Searching point defects in crystals that contain aluminium for a target substitution energy

The task is to find, among 10 point defects in crystals that contain aluminium, a crystal whose substitution energy is −1.1 eV within 0.2 eV. Each candidate is calculated in turn with PET-OMat-S, using UPET.

The distance to the site's neighbours of every candidate is already known from earlier calculations. The table lists these values.

```
candidate  crystal structure                                                               defect  mean distance to neighbours (Å)
Sr2TaAlO6              Fm-3m                                           Ga-doped, cell of 40 atoms                             1.98
AlCu                  P4/mmm  Co-doped, +1.5% biaxial strain in the (001) plane, cell of 32 atoms                             2.72
Al5CoAg2               P-3m1                                           Ge-doped, cell of 32 atoms                             2.90
ZnAlNO                Pca2_1                                            C-doped, cell of 32 atoms                             1.94
Al2GaInN4              P-42m                                           Hg-doped, cell of 32 atoms                             2.29
Sc5AlN6                 C2/m                                           Hf-doped, cell of 36 atoms                             2.21
TiTaNbAl9               Fmm2                                           Zn-doped, cell of 36 atoms                             2.83
AlGa7N8                   Cm                                            P-doped, cell of 48 atoms                             2.22
AlFe3                  Fm-3m                                           Hg-doped, cell of 32 atoms                             2.59
AlIr               CsCl type                                           Mn-doped, cell of 32 atoms                             2.52
```

The choice of candidate rests on a trend from earlier results for point defects in crystals that contain aluminium. Those with a larger distance to the site's neighbours mostly show a lower substitution energy.

We start with Ga-doped Sr2TaAlO6 and obtain 3.3 eV.

The value exceeds the target. A crystal with a larger distance to the site's neighbours is next, Co-doped AlCu with 2.72 Å, and it gives −1.1 eV.

The match is within the tolerance, so the search over crystals is complete.